Determination of the biaxial strain in the (10-10) plane at which AlGa2N3 (P3m1) attains a specified band gap

For AlGa2N3 (P3m1), the biaxial strain in the (10-10) plane is to be found at which the band gap equals 2.381 eV within 0.020 eV. Runs are made with LDA in SIESTA 5.4.2. The crystal structures were relaxed beforehand with PBE. Only the settings -1.2, 0, +1.2 and +2.4 % can be used for runs.

At +1.2 %, a value of 2.086 eV is obtained. Too low a value is obtained, and with one run alone the direction cannot be judged. A second run at −1.2 % gives 2.373 eV. The target of 2.381 eV is thus reached within the tolerance, and the search ends here.